### Finding the biaxial strain in the (010) plane that gives FeNiB (Fmmm) the wanted volume per atom

Let's find which biaxial strain in the (010) plane brings the volume per atom of FeNiB (Fmmm) to 8.58 Å³, within 0.02 Å³. The calculations use MACE-MPA-0 in MACE. We can only run the calculation at a fixed set of settings, namely -3, -2, -1 and 0 %.

At -1 %, the first calculation comes out at 8.80 Å³. The current value is too high. It is known that stretching a crystal usually gives it more volume. Following that, the next setting is -2 %, with a result of 8.68 Å³.

Using a straight line through the two latest runs, we'd expect the target at about -2.8 %. We run the nearest setting, -3 %, and get 8.57 Å³. This is close enough to the target of 8.58 Å³, and we can stop.

To keep track, the table below lists every run so far in the order it was carried out.

```
strain (%)  volume per atom (Å³)
-1                          8.80
-2                          8.68
-3                          8.57
```